# Screening crystals of four elements by effective electron mass

I look for an effective electron mass of 0.256 mₑ, within 0.010 mₑ, among 13 crystals of four elements. The calculations are done with r2SCAN in the unnamed code, one crystal at a time. I start from the minimum direct gap of the candidates, which is known from earlier calculations:

```
candidate	structure	minimum direct gap (eV)
MgZnSi2O6	R3	5.6
CaInAsSe	R3m	0.8
BaHf2SnO6	P4/mmm	3.3
MgZn2PbTe4	P-4m2	1.8
TiSnPb2O6	Fm-3m	3.1
InSb2BrO4	P4/mmm	2.1
Y2ScAlO6	P4/mmm	2.9
Li2Ta2PbO7	I4/mmm	3.4
Mg2GaAgS4	I-42m	2.7
BaCaZr2O6	Cmmm	3.9
HfSnPb2O6	P4/mmm	3.0
LiAl3As2Se2	P-4m2	2.3
LiInCo4Se8	F-43m	0.9
```

Among crystals of four elements, a larger minimum direct gap has mostly gone with a larger effective electron mass in earlier results, so I let that steer the search. The first candidate is MgZnSi2O6. It gives 0.402 mₑ. The result is too high. The next candidate should have a smaller minimum direct gap, so I take BaCaZr2O6, with 3.9 eV, and obtain 0.539 mₑ. This goes against the rule of thumb: BaCaZr2O6 takes me further from the target. So the minimum direct gap is not the whole story, and I keep going. Since the value lies above the target, I choose a crystal with a smaller minimum direct gap. This is MgZn2PbTe4 (1.8 eV), which gives 0.256 mₑ. This is close enough to the target of 0.256 mₑ, so I stop here with this crystal after three runs.